Find the biaxial strain in the (001) plane at which BeIBr (Ima2) has a minimum direct gap of 5.51 eV, within 0.01 eV. The runs use HSE06@PBE in GPAW 26.7.0. The geometries come from an earlier relaxation with another method, r2SCAN+D3(BJ). We may compute the crystal at -3.6, -2.4, -1.2 and 0 % and at no other setting.

A first run at 0 % yields 5.55 eV.

An end setting was used first and its value is too high. Only one side is left to search, and -1.2 % comes next, with 5.49 eV.

No setting meets the tolerance. The target 5.51 eV lies between the results for the neighbours -1.2 % and 0 %, but neither is close enough. The nearer is -1.2 %, with 5.49 eV, and a straight line between the two reaches 5.51 eV at about -0.8 %.